## The minimum direct gap of crystals that contain mercury and the search for a target value

Which of 11 crystals that contain mercury has a minimum direct gap of 5.6 eV, within 0.1 eV? To find out, the minimum direct gap is calculated with HSE06@PBE in GPAW 26.7.0 for one candidate at a time. Before these calculations, the structures were relaxed with a different method, r2SCAN+D3(BJ).

As a guide, the following table lists the known mean atomic mass of each candidate.

```
candidate    structure  mean atomic mass (u)
HgPbSe2            R3m                141.43
Hg2ICl            I4mm                140.88
Hg4TeSO8            P2                 77.86
Hg3Bi2S2Cl8       C2/m                 91.16
HgO               Pnma                108.29
HgSnSe2            R3m                119.31
Hg3SO6          P3_121                 72.98
HgBr            I4/mmm                140.25
Hg2SO4            P2/c                 71.03
Hg3AsSe3SI      P6_3mc                119.17
Li2MgHgF6       P4/mmm                 35.28
```

Among crystals that contain mercury, a higher mean atomic mass mostly goes with a smaller minimum direct gap, as earlier results show. This tells us which candidates to try first. Our first calculation is for Hg2SO4, and the result is 4.1 eV. The result lies below the target, and we therefore turn to a crystal with a lower mean atomic mass: Li2MgHgF6, whose mean atomic mass is 35.28 u. It gives 5.6 eV. This crystal therefore meets the target of 5.6 eV within the tolerance, and the search ends after two runs.